**Biaxial strain in its plane and the band gap of Hf3TeS5 (single layer)**

We seek the biaxial strain in its plane at which Hf3TeS5 (single layer) has a band gap of 1.688 eV, within 0.050 eV. The answer comes from r2SCAN calculations in VASP. The crystal structures had been relaxed with PBE before these calculations. The calculations can be done at 0, +1.5, +3 and +6 % only.

At +3 %, the first run yields 1.573 eV.

This lies below the target. To learn which way to go, a second run follows at 0 %. It yields 1.238 eV.

That step made things worse. The next run is on the other side, at +6 %, and gives 1.839 eV.

Two neighbouring settings, +3 % and +6 %, bracket the target of 1.688 eV. Their results both fall outside the tolerance. No other settings lie between them. The best is +3 %, with 1.573 eV. Interpolating in a straight line gives about +4.3 %.